For LiCl (rock salt), the task is to tune the biaxial strain in the (110) plane until the mean nearest-neighbour distance is 2.5830 Å, within 0.0030 Å. Each setting is calculated with r2SCAN in the unnamed plane-wave code. Only the settings 0, +1.5, +3 and +4.5 % are available for runs.

At 0 %, the starting point, the result is 2.5559 Å.

Our current value was too low. Physics helps here: stretching a crystal usually moves its atoms apart. That fixes the side of the next setting, +3 %, and the run there gave 2.5775 Å.

The change went the right way but fell short. Moving on to +4.5 % gives 2.5905 Å.

The target of 2.5830 Å lies between the results for +3 % and +4.5 %, which are neighbouring settings, but neither result falls within the tolerance. The closest is +3 %, at 2.5775 Å. A straight line between the two results reaches the target at about +3.6 %.

The runs described so far are summarised below, in the order in which we made them.

| strain (%) | mean nearest-neighbour distance (Å) |
|---|---|
| 0 | 2.5559 |
| 3 | 2.5775 |
| 4.5 | 2.5905 |